### A target lattice parameter a among crystals of space group P2/m

The task is to find, among 12 crystals of space group P2/m, a crystal with a lattice parameter a of 6.419 Å, to within 0.060 Å, calculating one candidate at a time with rev-vdW-DF2 in Quantum ESPRESSO. Here is the mean atomic mass for each candidate, known before we start:

| candidate | mean atomic mass (u) |
|---|---|
| SnPbI4 | 139 |
| MoSnS4 | 57 |
| HfPtS4 | 84 |
| PtMoSe4 | 101 |
| MoSnTe4 | 121 |
| ZrWTe4 | 131 |
| TaPtSe4 | 115 |
| ZrSnS4 | 56 |
| Hf3TiS8 | 70 |
| GeSnSb4Te8 | 121 |
| MoSnSe4 | 88 |
| SnPbBr4 | 108 |

What guides the choice is a trend in earlier results for crystals of space group P2/m: where the mean atomic mass is higher, the lattice parameter a is mostly larger too. Our first pick is MoSnTe4. It comes out at 6.170 Å. We're below the target, so we pick ZrWTe4, whose mean atomic mass of 131 u is higher. That gives 6.458 Å. So this is the crystal we were looking for.